At which biaxial strain in the (100) plane does the maximum atomic spin moment of NbFePb2O6 (P4/mmm) reach 3.527 μB, within 0.007 μB? We answer this with calculations using PBE in VASP 6.6.1. Runs are available at -1, -0.5, 0, +0.5 and +1 % and at no other settings.

We start at 0 % and get 3.479 μB. This falls short of the target. To find out which way to move, we make a second run at -1 %, which gives 3.392 μB.

The straight line through our last two points crosses the target near +0.55 %. Running at +0.5 %, the closest setting, gives 3.503 μB. A linear estimate from the last two runs points to about +0.82 %. The nearest setting available is +1 %, and there the result is 3.523 μB. This lies within the tolerance, so we are done.